## The mean nearest-neighbour distance of crystals of space group Pm that contain phosphorus and the choice of a crystal

Here the search runs over 10 crystals of space group Pm that contain phosphorus. The aim is a mean nearest-neighbour distance of 2.40 Å, within 0.02 Å, and each candidate is calculated separately with PBE in Quantum ESPRESSO.

The table below gives the mean atomic mass of each candidate, which is known beforehand.

| candidate | mean atomic mass (u) |
|---|---|
| GaInAsP | 72.61 |
| Ga4In2Sb3As2P | 87.89 |
| AlIn7As6P2 | 83.89 |
| K2PH4N | 15.90 |
| Al4Ga4P3N5 | 34.36 |
| GaIn5P6 | 69.14 |
| Ga2In2Sb2AsP | 89.81 |
| In4AsP3 | 78.39 |
| Al3GaSb2AsP | 62.51 |
| AlGa3In4PN7 | 51.53 |

For crystals of space group Pm that contain phosphorus, previous results indicate that the mean atomic mass and the mean nearest-neighbour distance tend to rise together, those with a higher mean atomic mass mostly having a larger mean nearest-neighbour distance. We use this to pick candidates.

The first candidate is AlGa3In4PN7, whose mean nearest-neighbour distance comes out as 2.04 Å. Since the value is too low, the next candidate is In4AsP3, with a higher mean atomic mass of 78.39 u. Its result is 2.59 Å. Joining the last two results by a straight line, we expect the target at a mean atomic mass of about 69.11 u. Among those left, GaIn5P6 (69.14 u) is nearest and gives 2.51 Å. A linear estimate from the last two results places the target near a mean atomic mass of 56.42 u. The closest candidate left is Al3GaSb2AsP, with 62.51 u. It yields 2.49 Å. The search therefore finishes without finding the crystal it was meant to find. From the values obtained and the rule behind the choice of candidates, one expects that crystal to have a mean atomic mass in the range from 51.53 u to 62.51 u. The candidates still untried all lie outside this range. The closest value seen so far is 2.49 Å, obtained for Al3GaSb2AsP.